Step by step: matching a target longitudinal speed of sound among crystals of space group P3m1 that contain phosphorus

Which of these 14 crystals of space group P3m1 that contain phosphorus has a longitudinal speed of sound of 5.1 km/s, to within 0.2 km/s? To find out, we calculate the longitudinal speed of sound for one candidate at a time, using PBEsol in VASP 6.6.1.

For each candidate, the mean atomic mass is already available. The table below lists it.

\begin{tabular}{lr}
\hline
candidate & mean atomic mass (u) \\
\hline
Al3Sb2P & 59.2 \\
B8P7N & 19.8 \\
GaB2SbP2 & 45.8 \\
AlInAsP & 61.9 \\
Al6Sb2AsP3 & 47.8 \\
Ga3SbAsP & 72.8 \\
B3SbAsP & 43.3 \\
Al5GaAs3P3 & 43.5 \\
Al3SbAsP & 51.4 \\
AlInP2 & 50.9 \\
AlBP2 & 24.9 \\
In3SbAsP & 95.4 \\
Al2BSbP2 & 41.4 \\
B4Sb2AsP & 49.1 \\
\hline
\end{tabular}

Among crystals of space group P3m1 that contain phosphorus, a higher mean atomic mass mostly goes together with a lower longitudinal speed of sound, as earlier results show. This gives us a useful hint for choosing the next candidate. We start with B4Sb2AsP, whose longitudinal speed of sound comes out as 7.0 km/s. The result is above the target. Moving to a higher mean atomic mass leads to Ga3SbAsP, whose mean atomic mass is 72.8 u. The calculation gives 4.7 km/s. A straight line through the last two results puts the target at a mean atomic mass of about 68.7 u. Of the candidates left, AlInAsP comes nearest, with 61.9 u, and it gives 5.2 km/s. Because this result is within the tolerance, this crystal is the one we were looking for.